# Crystals that contain tellurium: looking for a given effective electron mass

We are looking for a crystal among 12 crystals that contain tellurium whose effective electron mass is 0.63 mₑ, give or take 0.02 mₑ. Each candidate is calculated separately with PBEsol in GPAW. Structure relaxation was done beforehand, using r2SCAN. We start from the band gap of each candidate, which earlier calculations provide. The table shows the values.

<table>
<tr><th>candidate</th><th>band gap (eV)</th></tr>
<tr><td>Cd4TeSe2S (P-42m)</td><td>0.417</td></tr>
<tr><td>MgTe (zinc blende)</td><td>2.205</td></tr>
<tr><td>TaAu3Te2S2 (Cmm2)</td><td>0.633</td></tr>
<tr><td>ZnAlSbTe (R3m)</td><td>1.112</td></tr>
<tr><td>LiGaTe2 (I-42d)</td><td>1.690</td></tr>
<tr><td>BeTeO4 (I-4)</td><td>3.016</td></tr>
<tr><td>K5NaTe3 (P-62m)</td><td>1.072</td></tr>
<tr><td>Zn4TeSeS2 (Pm)</td><td>0.635</td></tr>
<tr><td>MgBe3Te4 (P-43m)</td><td>2.241</td></tr>
<tr><td>Zn7HgTe7Se (Pm)</td><td>0.459</td></tr>
<tr><td>MgZnHgTe3 (Cm)</td><td>0.701</td></tr>
<tr><td>Hf2Sn2TeSe4S3 (P1)</td><td>0.711</td></tr>
</table>

Among crystals that contain tellurium, a larger band gap mostly goes with a larger effective electron mass, according to earlier results. That helps us decide which candidate to try.

For Hf2Sn2TeSe4S3, the first crystal we try, the result is 0.57 mₑ. The value is below the target, so we go to a larger band gap. K5NaTe3, with 1.072 eV, gives 0.24 mₑ. The result for K5NaTe3 breaks the rule of thumb, a reminder that the band gap is not the only factor. The search continues. To bring the result up, we choose BeTeO4, whose band gap of 3.016 eV is larger. Its result is 0.63 mₑ. With this result, the crystal we were after has been found.